This section finds the biaxial strain in its plane that gives WMoO6 (single layer) a minimum direct gap of 4.76 eV, within 0.03 eV. All runs used PBE0@PBE as implemented in GPAW 26.7.0. Structural relaxation had been done with r2SCAN before these calculations. Only -1, 0, +1 and +2 % are available as settings for the runs.

At +2 %, the result is 4.94 eV. The first run, at one end of the range of settings, gave a value above the target. All remaining settings lay on one side of it. We therefore ran 0 % next, which gave 4.56 eV.

A straight line through the last two runs reaches the target at about +1.1 %. The nearest available setting is +1 %, which gives 4.75 eV. This is within the tolerance, and the search ends.

We list the runs in the table below. They appear in the order in which they were made.

```
strain (%)  minimum direct gap (eV)
2                              4.94
0                              4.56
1                              4.75
```